## Candidates for a target maximum zone-centre phonon frequency without LO shift among crystals that contain aluminium

Among 14 crystals that contain aluminium, one with a maximum zone-centre phonon frequency without LO shift of 692.96 cm⁻¹, within 20.00 cm⁻¹, is sought. Calculations use PBEsol in Quantum ESPRESSO, one candidate per run.

Each candidate's mean atomic mass is available in advance, as listed:

| candidate | structure | mean atomic mass (u) |
|---|---|---|
| AlIn2P3 | I-4m2 | 58.3 |
| LiAlSe2 | R3m | 48.0 |
| AlB2SbP2 | P3m1 | 38.7 |
| YAl3N4 | Pm-3m | 28.2 |
| ScAl2GaN4 | P4mm | 28.1 |
| AlGa2SbAs2 | Imm2 | 73.0 |
| AlGa2N3 | P6_3mc | 34.7 |
| Al2CO | P-4m2 | 20.5 |
| Sc2AlGaN4 | R3m | 30.3 |
| NbAl6W | Cmmm | 54.8 |
| ScAlInN3 | P3m1 | 38.1 |
| YAlO3 | P3m1 | 32.8 |
| AlInCdO4 | R3m | 45.5 |
| Al2InCuO4 | P-6m2 | 37.0 |

Among crystals that contain aluminium, mean atomic mass and maximum zone-centre phonon frequency without LO shift mostly move in opposite directions in earlier results: a higher mean atomic mass goes with a lower maximum zone-centre phonon frequency without LO shift. The search uses this. First run: NbAl6W, giving 400.76 cm⁻¹. The result is below the target, so the next candidate has a lower mean atomic mass: YAl3N4, at 28.2 u. It gives 740.47 cm⁻¹. A straight line through the last two results places the target at a mean atomic mass of about 31.9 u. Of the remaining candidates, YAlO3 is nearest, at 32.8 u, and gives 734.13 cm⁻¹. The result is above the target, so the next candidate has a higher mean atomic mass: Al2InCuO4, at 37.0 u. It gives 784.79 cm⁻¹. The rule of thumb fails for Al2InCuO4, whose result moved away from the target. The mean atomic mass is not the sole influence. Further candidates follow. Since the value exceeds the target, AlInCdO4 is chosen next for its higher mean atomic mass of 45.5 u. Result: 671.90 cm⁻¹. Since the value falls short of the target, AlB2SbP2 is chosen next for its lower mean atomic mass of 38.7 u. Result: 706.46 cm⁻¹. AlB2SbP2 meets the target with 706.46 cm⁻¹, after six runs.